To identify the strain along [11-20] under uniaxial stress giving a volume per atom of 31.88 Å³ (tolerance 0.02 Å³) for Cd5Te4S (R3m), we performed Stillinger-Weber calculations in LAMMPS at several settings. Runs are available at -1.6, -0.8, 0, +0.8 and +1.6 % and at no other settings.

At 0 %, the calculated value is 32.00 Å³. The value obtained so far is too high. Since stretching a crystal usually gives it more volume, the next run was made at -0.8 %, which gives 31.89 Å³. This meets the target within the tolerance, and the search is therefore complete.